Candidates from crystals of three elements with a target band gap

Which of 15 crystals of three elements has a band gap of 1.8 eV, within 0.2 eV? The band gap is calculated for one candidate at a time with HSE06 in VASP. Structure relaxation was done separately, with PBE, before these calculations.

For all candidates, the mean atomic mass is known beforehand:

| candidate | structure | mean atomic mass (u) |
|---|---|---|
| Al3InP4 | P-43m | 40.0 |
| BaAgBi | P6_3/mmc | 151.4 |
| KMgF3 | cubic perovskite | 24.1 |
| SrSnN2 | P4/nmm | 58.6 |
| ZnIn2Se4 | I-4 | 87.3 |
| GePbO4 | Cmmm | 57.3 |
| LiScS2 | R-3m | 29.0 |
| YAlN2 | R3m | 36.0 |
| ZrHfO4 | I-4m2 | 55.6 |
| ZnIn2S4 | spinel | 60.5 |
| Pb5Se4S | Immm | 138.4 |
| AlBiO4 | P3_221 | 50.0 |
| Zn2TeSe | Cm | 84.3 |
| YGa2N3 | P-3m1 | 45.1 |
| KCrF3 | C2/m | 29.6 |

In earlier results for crystals of three elements, the band gap is mostly smaller when the mean atomic mass is higher. This is used to choose the next candidate.

The search starts with LiScS2, which gives 2.6 eV. The value is above the target, so Al3InP4 comes next. Its mean atomic mass, 40.0 u, is higher, and its result is 2.5 eV. Since the value is above the target, a candidate with a higher mean atomic mass follows: AlBiO4, at 50.0 u. Result: 2.8 eV. AlBiO4 does not follow the rule of thumb: its result moved away from the target. Other factors besides mean atomic mass play a part. Since the value is above the target, a candidate with a higher mean atomic mass follows: ZnIn2S4, at 60.5 u. Result: 2.2 eV. To bring the value down, Zn2TeSe is taken next, with a higher mean atomic mass of 84.3 u. It gives 1.8 eV. This crystal meets the criterion, so no further candidates are checked.